The goal is to find, among 11 films with (0001) faces that contain cobalt, one with a surface energy of 1.930 J/m² to within 0.050 J/m². We compute the surface energy candidate by candidate, using PBEsol in VASP. We can write down the mean nearest-neighbour distance for each candidate, since earlier calculations already give it:

| candidate | crystal structure | film | mean nearest-neighbour distance (Å) |
|---|---|---|---|
| FeCo2(0001) | P-3m1 | 12.1 Å | 2.453 |
| CoIr2(0001) | CdI2 type | 6.4 Å | 2.537 |
| TiCoO3(0001) | R-3 | 4.6 Å | 1.845 |
| CoNi2(0001) | CdI2 type | 12.0 Å | 2.426 |
| Co2Ru(0001) | CdI2 type | 12.2 Å | 2.473 |
| AlCoO3(0001) | R-3 | 12.9 Å | 1.830 |
| Co3Mo(0001) | P6_3/mmc | 6.0 Å | 2.441 |
| CoNi3(0001) | P6_3/mmc | 4.0 Å | 2.378 |
| Co2Ni(0001) | CdI2 type | 18.0 Å | 2.424 |
| Ta2Co9Mo(0001) | R-3m | 6.1 Å | 2.461 |
| Co(0001) | hcp | 17.9 Å | 2.410 |

Because earlier results for films with (0001) faces that contain cobalt show a larger mean nearest-neighbour distance mostly paired with a higher surface energy, the mean nearest-neighbour distance guides which candidate to try.

The first candidate is FeCo2(0001), and it gives 2.589 J/m².

The value is too high. A crystal with a smaller mean nearest-neighbour distance is taken next, Co(0001) (2.410 Å), and gives 2.520 J/m².

The result exceeds the target, and the search turns to a smaller mean nearest-neighbour distance. The choice is CoNi3(0001), at 2.378 Å, which yields 2.263 J/m².

That is too high, so a crystal with a smaller mean nearest-neighbour distance comes next: TiCoO3(0001), with a mean nearest-neighbour distance of 1.845 Å. It gives 0.763 J/m².

So this is where the search ends up after four runs. From the results so far and the rule we used to steer it, the crystal we want should have a mean nearest-neighbour distance between 1.845 Å and 2.378 Å, with 1.930 J/m² as the goal. None of the candidates we haven't tried yet falls inside that range. The closest result was for CoNi3(0001), at 2.263 J/m².